**Finding the strain along [0001] under uniaxial stress that gives Ru4Si3Ge (R3) a target density**

This workflow searches for the strain along [0001] under uniaxial stress that brings the density of Ru4Si3Ge (R3) to 8.75 g/cm³ (tolerance 0.01 g/cm³). Each run is a PBEsol calculation in VASP 6.6.1. Only the settings 0, +1.5, +3 and +4.5 % are available for runs in this workflow.

At 0 %, the initial run yields 8.82 g/cm³. At this point the result is too high. It is known that stretching a crystal usually lowers its density, so the search moves to +1.5 %, obtaining 8.75 g/cm³. With this value inside the tolerance, the workflow finishes.